I wanted to find which of 10 crystals that contain nitrogen has a mean nearest-neighbour distance of 1.861 Å, within 0.020 Å, calculating the mean nearest-neighbour distance for one candidate at a time with GFN1-xTB in tblite 0.8.0.

Below, each candidate is shown with its mean atomic mass, known in advance.

```json
[
  {"candidate": "B8PN7 (Cm)", "mean atomic mass (u)": 13.47},
  {"candidate": "B5P2N3 (R3m)", "mean atomic mass (u)": 15.80},
  {"candidate": "B6AsP2N3 (Cm)", "mean atomic mass (u)": 20.31},
  {"candidate": "GaIn5As5N (P3m1)", "mean atomic mass (u)": 86.04},
  {"candidate": "AlB3P2N2 (R3m)", "mean atomic mass (u)": 18.67},
  {"candidate": "Ti7MoN8 (P2/m)", "mean atomic mass (u)": 33.94},
  {"candidate": "Ti5C2N3 (C2/m)", "mean atomic mass (u)": 30.54},
  {"candidate": "Ti8CN7 (Cmmm)", "mean atomic mass (u)": 30.81},
  {"candidate": "Si2GeN4 (Imma)", "mean atomic mass (u)": 26.40},
  {"candidate": "B3SbAs2N2 (P3m1)", "mean atomic mass (u)": 41.51}
]
```

Earlier results for crystals that contain nitrogen show that those with a higher mean atomic mass mostly have a larger mean nearest-neighbour distance. I use this to guide the choice.

I started with Ti5C2N3 and obtained 2.084 Å. Since the value exceeds the target, I took B8PN7, whose mean atomic mass is lower at 13.47 u. The result was 1.589 Å. A straight line through the last two results puts the target at a mean atomic mass of about 22.85 u. Of the remaining candidates, B6AsP2N3 comes nearest (20.31 u), and it gave 1.691 Å. The result is below the target. Next came Si2GeN4, with a higher mean atomic mass of 26.40 u, which gave 1.851 Å. This crystal is the one I was looking for.